To find where the volume per atom of SiGe5 (P3m1) equals 22.704 Å³ within 0.040 Å³, we vary the biaxial strain in the (11-20) plane and calculate each setting with PBEsol in GPAW. We compute this quantity only at 0, +0.75, +1.5 and +2.25 %.

A first calculation at +1.5 % gives 22.965 Å³. So far the value is too high. The known trend that stretching a crystal usually gives it more volume points toward 0 %, and the run there produces 22.436 Å³.

A straight line through the last two runs reaches the target at about +0.76 %. The nearest available setting, +0.75 %, gives 22.697 Å³. With this value inside the tolerance around the target of 22.704 Å³, the search concludes.